Aim: the pressure that brings the density of AsI3 (R-3) to 5.36 g/cm³, within 0.03 g/cm³. Method: r2SCAN+D3(BJ) in GPAW. My calculations are restricted to the settings 0, 0.5, 1 and 1.5 GPa, so I cannot evaluate any value in between.

Run 1 is at 0.5 GPa. It gives 5.19 g/cm³.

So far the value is too low. It is known that pressure raises the density. I therefore choose 1.5 GPa as the next setting and obtain 5.47 g/cm³.

Drawing a straight line through the last two runs puts the target at roughly 1.11 GPa. I take 1 GPa, the nearest available, and get 5.35 g/cm³.

With 5.35 g/cm³ at 1 GPa, the target of 5.36 g/cm³ is met. I needed three runs.